The task was to identify which of 14 sheets that contain tellurium has a minimum direct gap of 0.45 eV within 0.03 eV. The minimum direct gap was computed successively for individual candidates with PBE+D3(BJ) in the unnamed code.

As a starting point, the table below lists the mean nearest-neighbour distance of each candidate as obtained in earlier calculations.

| candidate | form | mean nearest-neighbour distance (Å) |
|---|---|---|
| GaTeCl | single layer | 2.3465 |
| Ga2TeSe | single layer | 2.5130 |
| Sb4Te2SeS3 | 2 layers | 2.7801 |
| BiSb3Te4Se2 | 2 layers | 2.9832 |
| MoTeSe | 4 layers | 2.5970 |
| InBi2SbTe4S2 | single layer | 2.8735 |
| WMoTe4 | 2 layers | 2.7399 |
| Bi2TeSe2 | single layer | 2.9423 |
| In6Te2Se3S | 2 layers | 2.6571 |
| Bi2Sb2Te3Se3 | 3 layers | 2.9197 |
| ScSbTe3 | 3 layers | 2.9125 |
| Ga3In3Te4Se2 | 2 layers | 2.6280 |
| In4TeSeS2 | 2 layers | 2.5966 |
| GaInTeSe | 3 layers | 2.6380 |

Earlier results for sheets that contain tellurium show that those with a larger mean nearest-neighbour distance mostly have a smaller minimum direct gap. This trend was used to guide the choice among the candidates. For In4TeSeS2, the first candidate, the calculation yields 1.15 eV. As the result exceeds the target, we turned to a crystal with a larger mean nearest-neighbour distance, namely InBi2SbTe4S2 (2.8735 Å), which yields 0.85 eV. To lower the result, we selected a crystal with a larger mean nearest-neighbour distance: BiSb3Te4Se2, at 2.9832 Å. Its calculation yields 0.48 eV. As this value matches the target within the tolerance, the search ends with this crystal, after three runs in total.